At which share of Sb replaced by As does the band gap of Li3Sb (I4/mmm) come to 1.16 eV, within 0.02 eV? We settle this by calculations with PBEsol in VASP 6.6.1. Calculations are available only at the following settings: 0, 33.3, 66.7 and 100 %.

We begin at 0 % and obtain 0.70 eV. The opening run was placed at the edge of the range of settings. Its result fell short of the target, which leaves only the settings on one side to explore. Moving to 33.3 % gives 0.76 eV. That moved in the right direction without reaching the target. A run further on, at 66.7 %, gives 0.93 eV. Continuing in the same direction to 100 % gives 1.17 eV, as the previous step had not gone far enough. This is within the tolerance, so 100 %, with 1.17 eV, answers the question after four runs.